## Matching a required minimum direct gap within a set of crystals that contain cadmium

Which of 10 crystals that contain cadmium reaches a minimum direct gap of 2.285 eV within 0.080 eV? I address this with PBE0 calculations in VASP, one candidate after another. For the crystal structures, I relied on a prior relaxation performed with r2SCAN.

I use the known mean atomic mass of the candidates, given below, to guide the search.

```
candidate              mean atomic mass (u)
CdSiSbAs (I2_12_12_1)                 84.29
ScInCd2O5 (P6_3/mmc)                  51.62
Cd5HgSeS5 (P31m)                      83.49
CdAg2GeS4 (Pmn2_1)                    66.13
CdAg2SnS4 (Ama2)                      71.89
CdHg4Te5 (Imm2)                      155.28
CdSe (P4_2/mnm)                       95.69
CdHg4Se5 (Imm2)                      130.96
CdHg4S5 (Imm2)                       107.51
CdTe (wurtzite)                      120.00
```

I guide the selection by a trend seen in earlier results for crystals that contain cadmium: a higher mean atomic mass mostly comes with a smaller minimum direct gap. I begin with CdHg4Te5 and find a minimum direct gap of 0.571 eV. The result falls short of the target. I therefore choose CdSe, whose mean atomic mass is lower at 95.69 u, and obtain 2.323 eV. I therefore take this crystal as the one I was looking for, since its result meets the target within the tolerance. In total I made two runs.